At which share of Gd replaced by Li does the density of GdAg (CsCl type) come to 9.43 g/cm³ within 0.20 g/cm³? This was determined from a series of PBEsol calculations performed with VASP. Runs are available at 0, 25, 50, 75 and 100 % and at no other settings.

At 50 %, the calculated value is 7.64 g/cm³. The result is under the target. A second calculation at 25 %, performed to find out which direction to follow, gives 8.49 g/cm³.

This moves towards the target but does not reach it. Continuing in the same direction to 0 % yields 9.37 g/cm³. This meets the target of 9.43 g/cm³: at 0 %, the value is 9.37 g/cm³. In total, three runs were required.